Searching crystals of space group Immm for a target bulk modulus

Among 9 crystals of space group Immm, the aim is to find one with a bulk modulus of 35 GPa, within 7 GPa, by calculating the bulk modulus with r2SCAN in the unnamed code for one candidate after another. Earlier calculations provide the mean nearest-neighbour distance for every candidate, as collected in the following table.

```json
[
  {"candidate": "Sc3Al2N5", "mean nearest-neighbour distance (Å)": 2.109},
  {"candidate": "AlIn2Fe3Co6", "mean nearest-neighbour distance (Å)": 2.473},
  {"candidate": "Hf3TiO8", "mean nearest-neighbour distance (Å)": 2.015},
  {"candidate": "Na3Ag2Cl5", "mean nearest-neighbour distance (Å)": 2.784},
  {"candidate": "Al2InFe3Co6", "mean nearest-neighbour distance (Å)": 2.437},
  {"candidate": "Hf2GeSnO8", "mean nearest-neighbour distance (Å)": 1.969},
  {"candidate": "ZrHf2Si4SnO16", "mean nearest-neighbour distance (Å)": 1.840},
  {"candidate": "Li2Ag2SO", "mean nearest-neighbour distance (Å)": 2.079},
  {"candidate": "La5As4P", "mean nearest-neighbour distance (Å)": 3.076}
]
```

Among crystals of space group Immm, a larger mean nearest-neighbour distance has mostly gone with a lower bulk modulus in earlier results, and this guides the search.

The search starts with ZrHf2Si4SnO16, which gives 261 GPa. Too high a result calls for a larger mean nearest-neighbour distance, and Na3Ag2Cl5, with 2.784 Å, gives 35 GPa. Since this is within the tolerance of the target value, this crystal is the one that was looked for, found after two runs.